We are given 12 crystals of space group Cm and need one with a band gap of 1.6 eV, to within 0.1 eV. Candidates are calculated one by one using HSEsol in VASP 6.6.1. Before these calculations, all structures were relaxed with a different method, PBE+D3(BJ). The table gives the known mean atomic mass of the candidates.

```
candidate	mean atomic mass (u)
HfPtSe3S	107
Bi3SbTe4Se2	142
BiSb3Te6	134
InSb3Te6	125
AlInS3	48
BiSbS3	85
BiSbTe3	143
InSb3Te3Se3	110
In2Sb2Te5Se	119
Sn2SeS3	69
Bi4Te3S3	131
GaIn3Se3S	85
```

Since earlier results for crystals of space group Cm show that a higher mean atomic mass mostly comes with a smaller band gap, the mean atomic mass serves as a guide. Starting with BiSbTe3, the calculation gives a band gap of 0.4 eV. As the value falls short of the target, the next candidate should have a lower mean atomic mass. This is BiSbS3, at 85 u, which gives 0.7 eV. Too low, then. Next is AlInS3, whose mean atomic mass of 48 u is lower, and it yields 1.8 eV. To bring the result down, the search picks a crystal with a higher mean atomic mass: Sn2SeS3 (69 u). It gives 1.7 eV. Here we have found the crystal in question, and no further run is needed.